Matching a target ionisation energy within films with (100) faces

One candidate at a time, PBEsol runs in Quantum ESPRESSO look for a crystal among 8 films with (100) faces with an ionisation energy of 7.167 eV, within 0.200 eV.

Each candidate's mean nearest-neighbour distance, taken from earlier calculations:

| candidate | crystal structure | film | mean nearest-neighbour distance (Å) |
|---|---|---|---|
| LiZnPS4(100) | I-4 | 11.4 Å | 2.124 |
| MnSeO3(100) | Pnma | 12.0 Å | 1.813 |
| YScInN3(100) | C2/m | 14.7 Å | 2.199 |
| SrHfO3(100) | I4/mcm | 11.4 Å | 2.114 |
| Cd3Hg2Te5(100) | I-4m2 | 9.2 Å | 2.772 |
| SiGeO4(100) | Cmmm | 12.1 Å | 1.769 |
| Ba2Sr2P2O(100) | I4/mmm | 9.6 Å | 2.750 |
| HgCdTe2(100) | Pmn2_1 | 9.2 Å | 2.769 |

Earlier results for films with (100) faces show that a larger mean nearest-neighbour distance mostly goes with a lower ionisation energy, which guides the choice.

1. Starting with YScInN3(100), the calculated ionisation energy is 3.237 eV.
2. Since the result falls short of the target, the next candidate is chosen with a smaller mean nearest-neighbour distance. This is SiGeO4(100), with a mean nearest-neighbour distance of 1.769 Å, and its calculation yields 8.057 eV.
3. The linear estimate from the last two results is a mean nearest-neighbour distance of about 1.848 Å. The closest remaining candidate is MnSeO3(100), at 1.813 Å: 5.195 eV.

Outcome: none. By the search rule and the results so far, the mean nearest-neighbour distance should lie between 1.769 Å and 1.813 Å. No remaining candidate has a mean nearest-neighbour distance in that interval. The nearest value came from SiGeO4(100) (8.057 eV).